We want to find, among 9 films with (010) faces, a crystal with an ionisation energy of 5.96 eV, allowing 0.03 eV either way. The ionisation energy is calculated one candidate after another with PBE in VASP.

From earlier calculations we have the mean nearest-neighbour distance for each candidate. These values are shown below.

| candidate | crystal structure | film | mean nearest-neighbour distance (Å) |
|---|---|---|---|
| ZnCd2SeS2(010) | Imm2 | 6.2 Å | 2.463 |
| HfTiS4(010) | Pc | 12.4 Å | 2.397 |
| TiGeO4(010) | Cmmm | 16.3 Å | 1.897 |
| MgZnO2(010) | Cm | 8.3 Å | 1.941 |
| AlGaSbAs(010) | Cm | 4.2 Å | 2.483 |
| BiSb3Te4Se2(010) | Cm | 4.2 Å | 2.724 |
| Al3AsP2(010) | Imm2 | 11.8 Å | 2.375 |
| Al2SbP(010) | Cm | 4.1 Å | 2.399 |
| TiTaO4(010) | Cmmm | 3.4 Å | 1.970 |

For films with (010) faces, earlier results indicate that mean nearest-neighbour distance and ionisation energy mostly run against each other. A larger mean nearest-neighbour distance tends to mean a smaller value of ionisation energy, and we let this steer the search.

The search opens with Al3AsP2(010), whose ionisation energy is 5.47 eV.

This is too low, so we turn to a crystal with a smaller mean nearest-neighbour distance: MgZnO2(010), whose mean nearest-neighbour distance is 1.941 Å. It gives 5.73 eV.

That falls short, so we pick a candidate with a smaller mean nearest-neighbour distance, namely TiGeO4(010) (1.897 Å), which yields 7.60 eV.

We now check whether any candidate remains worth computing. The results collected so far, interpreted through the rule that guided the search, indicate that the wanted crystal has a mean nearest-neighbour distance between 1.897 Å and 1.941 Å. Among the untried candidates there is none with a mean nearest-neighbour distance in that range, so the search for 5.96 eV ends here after three runs. The closest value we reached was 5.73 eV, belonging to MgZnO2(010).